The aim is to find which of 12 films that contain silicon has a work function of 2.78 eV, within 0.08 eV. The work function is calculated for one candidate at a time, with r2SCAN in the unnamed plane-wave code. The mean nearest-neighbour distance of each candidate is known from earlier calculations. The following table lists these values.

```
candidate	crystal structure	film	mean nearest-neighbour distance (Å)
Ni3PdSi4(001)	–	11 Å, Pd at the surface	2.2767
Si2GeC(11-20)	P3m1	5.1 Å	1.9785
CoPtSi2(010)	Pmc2_1	11.8 Å	2.2745
Ti2SiGe(010)	–	7 Å, Ge at the surface	2.6284
HfNi2Si2(100)	I4/mmm	9.3 Å	2.3374
Ba5CaAl4Si4(010)	–	10 Å, Ca at the surface	2.8654
HfTiSi2Ge2(110)	F222	8.6 Å	2.5301
HfSi(100)	–	14 Å, Hf at the surface	2.5616
CoNiSi2(001)	P2_1	13.4 Å	2.2937
CoNi4Si5(001)	–	14 Å, Co at the surface	2.2517
LaRhSi(001)	P2_13	12.7 Å	2.5284
Ti5Al2Si3(010)	–	9 Å, Al at the surface	2.4949
```

Earlier results for films that contain silicon point to a relation between mean nearest-neighbour distance and work function. A larger mean nearest-neighbour distance mostly comes with a smaller work function. The search is guided by this relation.

The first calculation is for CoPtSi2(010). It yields a work function of 4.73 eV.

Since the result lies above the target, a crystal with a larger mean nearest-neighbour distance is taken next: Ba5CaAl4Si4(010), at 2.8654 Å, which gives 2.83 eV.

The result meets the target of 2.78 eV within the tolerance. This crystal is the one sought, and the search ends after two runs.